### A crystal with a chosen band gap, picked from crystals that contain indium

Question: which of 11 crystals that contain indium has a band gap of 1.332 eV, within 0.100 eV? The band gap is calculated with PBE in VASP, one candidate at a time.

Earlier calculations give the formation energy of each candidate:

```
candidate	structure	formation energy (eV/atom)
Al2GaInCu4O8	P2/m	-1.60
Lu2AlGaIn2N6	Pm	-0.63
In2B2SbN3	Amm2	0.24
Li2ScInO4	I-4m2	-2.34
Ga3In2N5	R3m	-0.16
In6SbAs4P	R3	-0.20
In8Sb3P5	Pm	-0.14
In5Sb4N	R3m	0.13
In8AsP7	Cm	-0.23
InNi3Bi	P-6m2	0.06
Al3InO6	R32	-2.60
```

For crystals that contain indium, earlier results indicate that the band gap is mostly smaller where the formation energy is higher. The search uses this to decide which candidate to try.

The first candidate is InNi3Bi. Its band gap is 0.000 eV. Below the target. A lower formation energy is needed, so Lu2AlGaIn2N6 comes next, with -0.63 eV/atom. Its result is 1.352 eV. This crystal meets the target. Done.